Searching crystals that contain zinc for a wanted effective electron mass

Which crystal should we pick? The candidates are 11 crystals that contain zinc. The goal is an effective electron mass of 0.215 mₑ, within 0.020 mₑ. We compute the effective electron mass of each candidate separately, with r2SCAN in the unnamed code. From earlier calculations, we have the following values of band gap.

```
candidate              band gap (eV)
ZnO (P6_3mc)                     1.1
Zn3HgS4 (P3m1)                   1.3
ZnBeTeSe (Ima2)                  2.0
Zn6Se5S (P31m)                   2.0
Mg2ZnCdO4 (P3m1)                 1.3
Zn2Sn2SbP3 (C2)                  0.7
ZnSe (P6_3mc)                    1.9
ZnSiSbAs (I2_12_12_1)            0.7
Ba3ZnP2O (P4/mmm)                0.8
Zn2Si2SbAs3 (C2)                 1.0
CaZnC2O6 (R-3)                   4.8
```

For crystals that contain zinc, past results show a trend. When the band gap is larger, the effective electron mass is mostly larger as well. We let this guide the search. We start with Zn3HgS4. The result is 0.164 mₑ. Since the value is too low, a crystal with a larger band gap is chosen next. This is ZnSe, with 1.9 eV, and it gives 0.125 mₑ. Against expectation, ZnSe moved us away from the target. The band gap does not settle everything. We continue the search. With the result below the target, the search moved to ZnBeTeSe, whose band gap is larger at 2.0 eV, and obtained 0.227 mₑ. We have found the crystal we were looking for. The search is over.